The task is to find the share of In replaced by Zn at which In5As4P (Cm) has a distance to the site's neighbours of 2.6065 Å, within 0.0090 Å, using PBEsol in VASP 6.6.1. Calculations are available only at the following settings: 0, 6.67, 10 and 20 %.

A first run is made at 6.67 %. It gives 2.4310 Å. Since the value is too low and its trend unknown, a second run is made at 10 %. It yields 2.4287 Å. Since the last step went in the wrong direction, the search turns to 0 %, which gives 2.6046 Å. The target of 2.6065 Å is thus met within the tolerance, and the search stops here.